Search for a target Young's modulus among crystals that contain rhodium

Among 10 crystals that contain rhodium, one is sought whose Young's modulus equals 253.73 GPa within 4.00 GPa. Each candidate is calculated in turn with MACE-MPA-0 in MACE. Values of the volume per atom for the candidates are known from earlier calculations and are collected below.

```
candidate      structure  volume per atom (Å³)
FeNi2Rh             Pmm2                  12.2
Cu9Pt2Rh          P4/mmm                  12.9
MgRh           CsCl type                  15.4
Co2NiRh             P3m1                  12.0
Al4Rh3                Cm                  15.0
AlCoCuRh           F-43m                  12.6
NiRh2Ru             P3m1                  13.3
Al5Cu3Rh2             Cm                  14.5
Al6Co2NiCuRh2       Pmm2                  12.6
Al3Ni2Rh            C2/m                  12.7
```

Earlier results for crystals that contain rhodium show that those with a larger volume per atom mostly have a lower Young's modulus. This guides the choice of candidates.

For the first candidate, Al3Ni2Rh, the calculated Young's modulus is 180.72 GPa. Since the result is below the target, a crystal with a smaller volume per atom is chosen next. This is Co2NiRh, whose volume per atom is 12.0 Å³, and its result is 254.50 GPa. This crystal meets the target of 253.73 GPa within the tolerance, and the search ends after two runs.